### Mean nearest-neighbour distance of KLiSnN2 (P-4m2) as a function of biaxial strain in the (100) plane

At which biaxial strain in the (100) plane does the mean nearest-neighbour distance of KLiSnN2 (P-4m2) reach 2.2630 Å, within 0.0009 Å? Calculations with PET-OMat-S in UPET answer this. The runs are limited to -1, -0.5, 0, +0.5 and +1 %.

At +0.5 %, the first run yields 2.2710 Å.

So far the result is too high. Since stretching a crystal usually moves its atoms apart, the next run uses -0.5 %. The result is 2.2624 Å.

This is within the tolerance of the target, 2.2630 Å. The search ends here, after two runs.

Between the runs, the interpolated setting for exactly 2.2630 Å is about -0.430 %.